For AlGa4Co5 (P4/mmm), the strain along [110] under uniaxial stress that gives a uniaxial stress of -3.13 GPa, within 0.30 GPa, is sought here with PBEsol in the unnamed plane-wave code. The accessible settings are limited to -1.5, -0.75, +0.75 and +1.5 %, and no intermediate values can be run.

Starting at -0.75 %, the result is -1.65 GPa.
Physically, more stretching needs more tensile stress. The value so far being too high, the next run uses -1.5 % and produces -3.08 GPa.
Here the result falls within the tolerance, which concludes the search.